# GeSn (zinc blende): electron affinity as a function of thickness of a hydrogen-capped film with (110) faces

Calculations with AM05, performed in SIESTA 5.4.2, were used to establish at which thickness of a hydrogen-capped film with (110) faces the electron affinity of GeSn (zinc blende) came to 3.277 eV within a tolerance of 0.040 eV. The calculations used structures that had previously been relaxed with PBE. The calculations were restricted to 4.4, 6.6, 8.8 and 11 Å, and no other settings were available.

Starting at 6.6 Å, the calculation gave a value of 3.527 eV. Being too high, the result called for a second run, since one run alone did not indicate the direction. At 8.8 Å, the value was 3.785 eV. As the last step led away from the target, the next calculation was carried out at 4.4 Å, yielding 3.249 eV. As this was within the tolerance, the search stopped at that point.